Selecting a crystal by band gap from crystals of space group R-3m that contain oxygen

Which of 13 crystals of space group R-3m that contain oxygen has a band gap of 2.607 eV, within 0.100 eV? The band gap is calculated with LDA in ABINIT 10.8.3, one candidate at a time. Before these calculations, the structures had been relaxed with PBEsol.

The mean atomic mass of the candidates, known in advance, is listed below.

```json
[
  {"candidate": "GaCuO2", "mean atomic mass (u)": 41.32},
  {"candidate": "Ba2CuClO2", "mean atomic mass (u)": 67.61},
  {"candidate": "MgZnO2", "mean atomic mass (u)": 30.42},
  {"candidate": "ZrHfO4", "mean atomic mass (u)": 55.62},
  {"candidate": "InAuO2", "mean atomic mass (u)": 85.95},
  {"candidate": "Ba2CuBrO2", "mean atomic mass (u)": 75.02},
  {"candidate": "Ni3Pb2O2", "mean atomic mass (u)": 88.93},
  {"candidate": "NaRhO2", "mean atomic mass (u)": 39.47},
  {"candidate": "GaInO2", "mean atomic mass (u)": 54.14},
  {"candidate": "YCuO2", "mean atomic mass (u)": 46.11},
  {"candidate": "InAgO2", "mean atomic mass (u)": 63.67},
  {"candidate": "GaAuO2", "mean atomic mass (u)": 74.67},
  {"candidate": "AgBiO2", "mean atomic mass (u)": 87.21}
]
```

Earlier results for crystals of space group R-3m that contain oxygen show that those with a higher mean atomic mass mostly have a smaller band gap. This guides the choice among the candidates. First comes GaCuO2. Its band gap is 0.948 eV. The result is too low. A crystal with a lower mean atomic mass follows, MgZnO2 at 30.42 u, and gives 2.652 eV. This crystal meets the target of 2.607 eV within the tolerance and is the one that was looked for.